## GeS2 (P4_2/nmc): setting the Young's modulus by changing the share of Ge replaced by Si

The target is a Young's modulus of 47 GPa for GeS2 (P4_2/nmc), with a tolerance of 1 GPa. The share of Ge replaced by Si is varied, and each setting is calculated with MACE-MPA-0+D3(BJ) in MACE. Only the values 0, 25, 50, 75 and 100 % can be sampled in the calculations.

We start at 50 %. The result is 33 GPa. This is too low. One run does not show which way to go, so a second run is made at 0 %. It gives 24 GPa. The last change moved the value away from the target. At 75 %, on the other side, the result is 38 GPa. The last step went the right way but not far enough. The next run is at 100 %, further on, and gives 47 GPa. This value is close enough to the target. The search is complete after four runs.